### Screening crystals that contain arsenic for a given minimum direct gap

Among 9 crystals that contain arsenic, one with a minimum direct gap of 2.301 eV, within 0.060 eV, is sought. Candidates are calculated one at a time with HSE06@PBE in GPAW. The structures used here had earlier been relaxed with PBE.

The mean atomic mass of each candidate is already known:

| candidate | structure | mean atomic mass (u) |
|---|---|---|
| Ga6As5P | Cm | 69 |
| K2TaAsO6 | Fm-3m | 43 |
| Cs6InAs3 | P2_1/m | 114 |
| AlGa2InAs4 | Cm | 73 |
| Al3As2P | Imm2 | 44 |
| Al2Ga2AsP3 | Cm | 45 |
| BaPbAsI | Pmm2 | 137 |
| AlGa2As3 | Cm | 65 |
| In5AsP4 | Imm2 | 77 |

Earlier results for crystals that contain arsenic show that those with a higher mean atomic mass mostly have a smaller minimum direct gap, and this guides the choice.

1. The first candidate is AlGa2As3, and its minimum direct gap comes out as 1.166 eV.
2. The result is too low. Next is K2TaAsO6, whose mean atomic mass is lower at 43 u, and it gives 3.485 eV.
3. The last two results, joined by a straight line, suggest a mean atomic mass of about 54 u. Among the remaining crystals, Al2Ga2AsP3 at 45 u is closest. It gives 1.987 eV.
4. Since the value is too low, Al3As2P follows, with its lower mean atomic mass of 44 u. The result is 2.295 eV.

This crystal is the one that was looked for, so the search ends here.